### Finding the biaxial strain in the (001) plane that gives Si2Ge2SnC (I-4m2) a chosen in-plane stress

The question is at which biaxial strain in the (001) plane the in-plane stress of Si2Ge2SnC (I-4m2) reaches 1.2 GPa, within 0.2 GPa. Calculations with PBEsol in the unnamed plane-wave code are used to answer it. Runs can be carried out at -1.6, -0.8, +0.8 and +1.6 %, and at no other setting.

The first setting tried is -0.8 %. It gives -0.8 GPa.

So far the value is too low. The relevant fact is that more stretching needs more tensile stress. Accordingly, +0.8 % is tried next. Its result is 0.6 GPa.

Fitting a straight line through the last two runs suggests about +1.49 %. At +1.6 %, the nearest available setting, the value is 1.3 GPa.

The target of 1.2 GPa is thus met within the tolerance. The search ends after three runs.

All runs discussed so far are collected in the following table, in the order of their execution.

```json
[
  {"strain (%)": -0.8, "in-plane stress (GPa)": -0.8},
  {"strain (%)": 0.8, "in-plane stress (GPa)": 0.6},
  {"strain (%)": 1.6, "in-plane stress (GPa)": 1.3}
]
```